Goal: find the biaxial strain in the (100) plane that brings the volume per atom of Zr2Hf3C2N3 (Cm) to 12.78 Å³ within 0.05 Å³, using PBE calculations in VASP. The settings open to me are -3, -1.5, 0, +1.5 and +3 %. Nothing in between can be run.

At 0 % the result is 12.23 Å³. The value so far is too low. Since stretching a crystal usually gives it more volume, I moved to +1.5 %, which gave 12.50 Å³.

A straight line through the last two runs reaches the target at about +3.1 %. The nearest available setting is +3 %, which gives 12.77 Å³. That meets the target within tolerance. I ended the search after three runs.